The question here is at which pressure the lattice parameter c of Al3Pt2 (P-3m1) reaches 5.17 Å, within 0.01 Å. We answer it with WC calculations in SIESTA. Only the settings 0, 5, 10 and 15 GPa can be computed, and the search is restricted to these values.

We start at 0 GPa and obtain 5.21 Å. The result so far is too high, and pressure usually shortens the lattice parameters. On that basis the search continues with 10 GPa, which returns 5.13 Å.

The last two points, joined by a straight line, suggest about 5.0 GPa. We take the nearest available setting, 5 GPa, which gives 5.16 Å. This meets the target of 5.17 Å within the tolerance, so no further runs are needed.